Screening crystals that contain indium by elastic constant C13

Using LDA in Quantum ESPRESSO 7.5, we calculate the elastic constant C13 of 9 crystals that contain indium one at a time until one lies within 3.00 GPa of 66.76 GPa.

Earlier calculations give the formation energy for every candidate. These values are collected in the following table.

| candidate | structure | formation energy (eV/atom) |
|---|---|---|
| Al3GaIn2N6 | P3m1 | -0.762 |
| GaInO3 | R3c | -2.033 |
| AlIn2As3 | P-3m1 | -0.124 |
| Y3InN4 | R-3m | -1.584 |
| ScInO3 | R3c | -2.890 |
| InP | wurtzite | -0.209 |
| GaInCdTe4 | I-4 | -0.310 |
| ScInN2 | P-4m2 | -1.054 |
| In2AsP | I-42d | -0.207 |

Within crystals that contain indium, earlier results show that the elastic constant C13 is mostly lower when the formation energy is higher. Candidates are chosen with this in mind. For GaInO3, the first candidate, the calculation gives 115.93 GPa. The result exceeds the target. We pick a crystal with a higher formation energy, Al3GaIn2N6 at -0.762 eV/atom, and obtain 94.70 GPa. This is too high, so the next candidate has a higher formation energy: AlIn2As3, with -0.124 eV/atom. It gives 68.25 GPa. This crystal meets the target of 66.76 GPa, and the search stops here.